### Search over the share of S replaced by Se for a target lattice parameter c of Sn2Pb3S5 (C2/m)

Using PBEsol in VASP, we searched for the share of S replaced by Se at which the lattice parameter c of Sn2Pb3S5 (C2/m) came to 10.266 Å, within 0.020 Å. For this question, the available settings were 0, 40, 60, 80 and 100 %, and each run used one of these values.

A first run was made at 0 %. It gave 10.108 Å. Since the first run had been at the end of the available settings and its value was too low, the remaining candidates all lay on one side. Running 60 % next gave 10.346 Å. From a straight line through the two most recent runs, the target lay at about 40 %. The next run was made at 40 %, the nearest available setting, and gave 10.261 Å. As this was close enough to 10.266 Å, the search was finished.